Which of 10 crystals of space group P3 that contain oxygen has a band gap of 2.6 eV, within 0.1 eV? We calculate the band gap for one candidate at a time, with PBE in GPAW.

We already know the mean atomic mass for each candidate:

```
candidate,mean atomic mass (u)
RbKAl2Ge2O8,32.27
HfSi3O8,32.56
SiGeSn2O8,38.84
TiSi3O8,21.68
Si2GeSnO8,31.29
SiGe2PbO8,42.38
HfSiGe2O8,39.99
ZrSi3O8,25.29
SiGe3O8,31.16
Ba3Zn3AsPTeO14,46.33
```

Earlier results for crystals of space group P3 that contain oxygen show that those with a higher mean atomic mass mostly have a smaller band gap. We use this to guide the choice.

1. First we calculate HfSi3O8. We get 5.0 eV.
2. The result lies above the target. The next candidate needs a higher mean atomic mass. We take Ba3Zn3AsPTeO14 (46.33 u) and get 2.6 eV.

This crystal meets the target. No further calculation is needed.